Using VASP 6.6.1 with PBE+D3(BJ), the effective electron mass is calculated for one candidate at a time, to find which of 15 crystals that contain scandium has a value of 2.23 mₑ, within 0.09 mₑ. The following table shows the band gap of the candidates, which is known from earlier calculations.

```
candidate       structure  band gap (eV)
ScAlCl6                R3          3.729
ScGaO3               P3m1          1.731
ScInCS               P3m1          1.009
ScSbS3               C2/m          0.365
ScAlO3                R3m          2.763
Sc4Sb3AsTe4Se8        R3m          0.419
Sc2PBrCl2            P2/m          1.324
Sc4SbAs3Te4Se8        R3m          0.318
LuScI2O2             P4mm          2.078
ScAlB10N12           Imm2          2.956
Sc2CO5               Imm2          2.172
Sc2Bi2Te3S3            Cm          0.810
ScGaCl6                R3          3.254
ScBi2SbSe6            R3m          0.429
Sc2Te2ICl            P3m1          0.850
```

Among crystals that contain scandium, a larger band gap has mostly been found together with a larger effective electron mass in earlier results, so this helped decide which candidate to try next. The first calculation is for ScGaCl6 and gives 1.67 mₑ. This is too low, so the next candidate has a larger band gap: ScAlCl6, with 3.729 eV. It gives 2.22 mₑ. The result is within the tolerance, which means this crystal is the answer, found after two runs.